### Which biaxial strain in the (100) plane gives Al2Ga2SbAsP2 (Cm) the wanted density

Question: at which biaxial strain in the (100) plane does the density of Al2Ga2SbAsP2 (Cm) reach 4.133 g/cm³, within 0.004 g/cm³? Answered by calculations with PET-MAD-S 1.6 in UPET. Runs can be set up at -1.5, -1, -0.5 and 0 %. Intermediate settings are not possible.

The first calculation, at −1.5 %, yields 4.167 g/cm³. The value is too high. Stretching a crystal usually lowers its density, so the search moves to −1 %, which gives 4.136 g/cm³. The target was 4.133 g/cm³, and this result is within tolerance. Done.